Picking a crystal from the crystals that contain gallium by its formation energy

Using PBE in VASP, I compute the formation energy of one candidate after another among 11 crystals that contain gallium until one is at -1.303 eV/atom to within 0.060 eV/atom. For each candidate I already have the mean atomic mass:

```
candidate           mean atomic mass (u)
MnGaNi2 (I4/mmm)                      61
Zn2GaIn3O8 (Cm)                       48
GaIn2BiO6 (R3)                        60
Mn3Ga4Ni9 (P4/mmm)                    61
Zn6Al3GaO12 (Pm)                      33
Al2Ga2As2PN (Pm)                      49
GaCuBiI (P6_3mc)                     117
Ta3MnGa2C (Fd-3m)                    107
GaIn4As3N2 (R3m)                      78
GaFeSbAsO6 (R3)                       42
Ga2InP3 (P3m1)                        58
```

Earlier results for crystals that contain gallium show that those with a higher mean atomic mass mostly have a higher formation energy. I use this to choose the next candidate.

First run: GaCuBiI, with a formation energy of 0.181 eV/atom.

That is too high, so next is a crystal with a lower mean atomic mass: MnGaNi2, at 61 u. It gives -0.301 eV/atom.

Too high. I moved to Zn6Al3GaO12, whose mean atomic mass is lower (33 u), and got -1.943 eV/atom.

By a straight line through the last two points, the target lies at a mean atomic mass of about 44 u. Of the candidates left, GaFeSbAsO6 is closest with 42 u. It gives -1.317 eV/atom.

Close enough to -1.303 eV/atom. This is the one.